At which strain along [0001] under uniaxial stress would the density of WMo2N3 (P-6m2) come to 11.92 g/cm³, within 0.01 g/cm³? We answered this with PBEsol runs in Quantum ESPRESSO. Runs were possible only at -3, -2, -1 and 0 %.

A first run at 0 % gave 11.77 g/cm³. The result so far was too low. It is known that stretching a crystal usually lowers its density, so -2 % was chosen next and gave 11.87 g/cm³. A straight line through the last two runs reached the target at about -3.0 %. The nearest available setting was -3 %, which gave 11.92 g/cm³. That result lay close enough to the target of 11.92 g/cm³, so no further runs were made.